Goal: find the pressure at which the minimum direct gap of ZnGeO2 (Cmc2_1) reaches 2.08 eV, within 0.01 eV. We run rev-vdW-DF2 calculations in VASP. The setup allows runs at 0, 1.5, 3 and 4.5 GPa and at no other settings.

The run at 3 GPa gives 2.11 eV. Too high so far, and the direction is unclear from a single run. We add a run at 4.5 GPa: 2.15 eV. Drawing a straight line through the last two points puts the target near 1.9 GPa. At 1.5 GPa, the nearest option, we obtain 2.08 eV. That lies close enough to 2.08 eV, and the search ends after three runs.